Searching over the strain along [0001] under uniaxial stress for a chosen volume per atom of Ta2Nb3V2C7 (R3m)

At what strain along [0001] under uniaxial stress does Ta2Nb3V2C7 (R3m) get a volume per atom of 10.573 Å³, within 0.007 Å³? Calculations with PET-OMat-S in UPET answer that. Settings other than -3, -2, -1 and 0 % could not be run, so only those values are covered.

At 0 %, the first calculation comes out at 10.709 Å³. So far the result is too high, and stretching a crystal usually gives it more volume. That points to -1 %, and running it gave 10.661 Å³. From a linear estimate through the last two runs, the target should be near -2.8 %. The closest available setting, -3 %, gives 10.572 Å³. That matches 10.573 Å³ within tolerance, so the search is done.